Calculations with MACE-MPA-0+D3(BJ) in MACE 0.3.16 are used to search 9 lead-doped crystals for a change in volume per atom of 5.3 %, within 0.1 %. One candidate is calculated at a time. Values of the distance to the site's neighbours from earlier calculations are available for all candidates and are tabulated below.

```
candidate   crystal structure                                                                defect  mean distance to neighbours (Å)
MnAlFe2                  Immm  Pb-doped, +0.75% biaxial strain in the (100) plane, cell of 32 atoms                             2.57
ScGaN2                   R-3m                                            Pb-doped, cell of 28 atoms                             2.32
SbAs3Te6               P2_1/m                                            Pb-doped, cell of 40 atoms                             3.15
AlGaO3                   C2/m                                            Pb-doped, cell of 30 atoms                             2.22
Rb3InS3                  C2/m                                            Pb-doped, cell of 28 atoms                             2.70
Sc2S3                    Fddd                                            Pb-doped, cell of 40 atoms                             2.74
BeCdGe2P4                 I-4                                            Pb-doped, cell of 40 atoms                             2.64
Bi2Sb2Te5S                 Cm                                            Pb-doped, cell of 30 atoms                             3.18
K2NaGaAs2                C2/c                                            Pb-doped, cell of 24 atoms                             2.82
```

Earlier results for lead-doped crystals show that those with a larger distance to the site's neighbours mostly have a smaller change in volume per atom. This guides the choice of the next candidate.

A first calculation, for Pb-doped Bi2Sb2Te5S, gives 0.7 %.

Since the result falls short of the target, the next candidate should have a smaller distance to the site's neighbours. This is Pb-doped ScGaN2 (2.32 Å), which gives 4.0 %.

The result lies below the target, so Pb-doped AlGaO3 is taken next because of its smaller distance to the site's neighbours of 2.22 Å. It gives 5.3 %.

This is the crystal that was sought, and the search ends.